Among 10 crystals of two elements, we look for one with a density of 12.46 g/cm³, to within 0.40 g/cm³. Each candidate is calculated in turn with r2SCAN, using the unnamed code. We already know the mean atomic mass of all candidates, as follows.

```
candidate,structure,mean atomic mass (u)
MgZn,WC type,45
BaSi2,R-3m,64
V3W5,Im-3m,134
IrMo3,Pm-3n,120
Nb4O5,P4_2/nmc,50
ScSe,rock salt,62
V7Mn,I4/mmm,51
WMo2,Fmmm,125
Ni3N,P6_322,48
InPd,P-3m1,111
```

Among crystals of two elements, a higher mean atomic mass has mostly gone with a higher density in earlier results. We use this to decide which candidate to try.

We start with Nb4O5, which gives 7.03 g/cm³.

The result falls short of the target. Next comes WMo2, with a higher mean atomic mass of 125 u, and it gives 13.22 g/cm³.

If we draw a straight line through the last two results, the target falls at a mean atomic mass of roughly 116 u. The closest candidate left is IrMo3, at 120 u, which yields 13.01 g/cm³.

That is too high, so we turn to a crystal with a lower mean atomic mass: InPd, whose mean atomic mass is 111 u. It gives 9.38 g/cm³.

After four runs, the search ends without a match. Going by the results so far and the rule we used to guide the search, the crystal we want should have a mean atomic mass between 111 u and 120 u. None of the untried candidates lies in that interval. The closest result was that of IrMo3, at 13.01 g/cm³.